To find which of 9 crystals of space group C2/m that contain oxygen reaches a transverse speed of sound of 1.1 km/s (within 0.1 km/s), candidates were run one by one with PBEsol in the unnamed plane-wave code. Below are the candidates with their volume per atom, obtained in earlier calculations.

```
candidate,volume per atom (Å³)
Al2GaInCu4O8,11.07
Ba2Ag2O3,22.05
Y2InCu3O6,14.64
SrW2O6,13.86
MnH4Cl2O2,12.84
TaGaO4,12.46
Cs2NaCuO2,29.58
Mg4NiO5,9.24
Sr4TiSnO8,14.04
```

For crystals of space group C2/m that contain oxygen, earlier results link a larger volume per atom to a lower transverse speed of sound in most cases. The choice of candidates follows that trend. First up is Al2GaInCu4O8, at 3.3 km/s. With the result too high, the search moves to Ba2Ag2O3, whose volume per atom is 22.05 Å³, a larger value. It yields 1.7 km/s. That is too high, so a crystal with a larger volume per atom is next: Cs2NaCuO2, with a volume per atom of 29.58 Å³. It gives 1.1 km/s. The crystal meets the requirement, so no further candidates are checked. Total: three runs.